Calculations with rigid-ion Morse in LAMMPS 22 Jul 2025 are used to find at which strain along [100] under uniaxial stress the density of Ba2TiSnO6 (P4/mmm) comes to 6.584 g/cm³, within 0.005 g/cm³. Runs are possible only at 0, +1, +2 and +3 %.

First run: 0 %, giving 6.650 g/cm³.

The value so far is too high. Since stretching a crystal usually lowers its density, the next setting is +2 %. It gives 6.582 g/cm³. That is close enough to 6.584 g/cm³. No further runs are needed.